Screening films that contain tin for a prescribed electron affinity

To identify which of 14 films that contain tin has an electron affinity of 3.705 eV within 0.100 eV, we compute the electron affinity of individual candidates sequentially with LDA in Quantum ESPRESSO 7.5. The crystal structures entering these calculations had been optimized with PBEsol.

Previously calculated values of the band gap are available for all candidates and are reported in the table that follows.

```json
[
  {"candidate": "TiSnS4(110)", "crystal structure": "–", "film": "8 Å, S at the surface", "band gap (eV)": 0.5},
  {"candidate": "BaSn2PbS4(010)", "crystal structure": "–", "film": "12 Å, Pb at the surface", "band gap (eV)": 1.7},
  {"candidate": "SnF2(101)", "crystal structure": "P4_12_12", "film": "8.6 Å", "band gap (eV)": 3.4},
  {"candidate": "SnTe(001)", "crystal structure": "rock salt", "film": "15.7 Å", "band gap (eV)": 0.2},
  {"candidate": "SnO2(110)", "crystal structure": "rutile", "film": "16.8 Å", "band gap (eV)": 0.7},
  {"candidate": "Sn2PbTe3(001)", "crystal structure": "–", "film": "10 Å, Sn at the surface", "band gap (eV)": 0.3},
  {"candidate": "MgTi2SnO6(0001)", "crystal structure": "–", "film": "9 Å, Sn at the surface", "band gap (eV)": 2.8},
  {"candidate": "Hf2Sn3O10(001)", "crystal structure": "–", "film": "8 Å, Hf at the surface", "band gap (eV)": 1.6},
  {"candidate": "BaSnS2(010)", "crystal structure": "–", "film": "12 Å, Ba at the surface", "band gap (eV)": 1.7},
  {"candidate": "Si2Sn(010)", "crystal structure": "Imm2", "film": "18.4 Å, H-capped", "band gap (eV)": 0.4},
  {"candidate": "Ti3Sn3Se2S10(110)", "crystal structure": "–", "film": "8 Å, Se at the surface", "band gap (eV)": 0.5},
  {"candidate": "Si5Sn(11-20)", "crystal structure": "P3m1", "film": "7.9 Å, H-capped", "band gap (eV)": 1.1},
  {"candidate": "SiGeSn(100)", "crystal structure": "C2/m", "film": "18.6 Å, H-capped", "band gap (eV)": 0.2},
  {"candidate": "CdSnSb2(11-20)", "crystal structure": "P3m1", "film": "9.2 Å", "band gap (eV)": 0.3}
]
```

Within films that contain tin, a larger band gap has mostly been found together with a smaller electron affinity in previous results, and this observation informs which candidate is examined next.

1. For the first candidate, TiSnS4(110), the calculation yields 5.751 eV.
2. This result is too high, so a crystal with a larger band gap is chosen next: BaSn2PbS4(010), with a band gap of 1.7 eV. It gives 3.503 eV.
3. A linear estimate places the target at a band gap of about 1.6 eV. Among the candidates still available, Hf2Sn3O10(001) (1.6 eV) lies nearest and returns 3.789 eV.

With this result, the desired crystal has been found after three runs in total.